We sought the biaxial strain in the (0001) plane at which the mean nearest-neighbour distance of GaInAs2 (R3m) reaches 2.5199 Å, within 0.0020 Å, using PBEsol calculations in GPAW. Within this study, runs can be made at 0, +1.5, +3 and +4.5 % and at no other setting.

We started at +3 %, which gives 2.5323 Å. At this stage the result was too high. It is known that stretching a crystal usually moves its atoms apart, so 0 % was chosen next, giving 2.5061 Å. A straight line through the last two runs reaches the target at about +1.6 %. The nearest available setting, +1.5 %, gives 2.5190 Å. This lies within the tolerance, and the search for 2.5199 Å ended after three runs.

Below, each run discussed in this section is listed in the sequence in which it was made.

| strain (%) | mean nearest-neighbour distance (Å) |
|---|---|
| 3 | 2.5323 |
| 0 | 2.5061 |
| 1.5 | 2.5190 |